Goal: find the biaxial strain in the (10-10) plane at which the volume per atom of PtPb (NiAs type) reaches 21.636 Å³, within 0.020 Å³. Calculated with PBEsol in Quantum ESPRESSO. We can compute at -1, -0.5, 0, +0.5 and +1 % and at no other settings.

Started at 0 %. Result: 21.805 Å³.

So far the value is too high. We know that stretching a crystal usually gives it more volume. That points to -1 %, which gives 21.632 Å³.

That is within the tolerance. We stop here.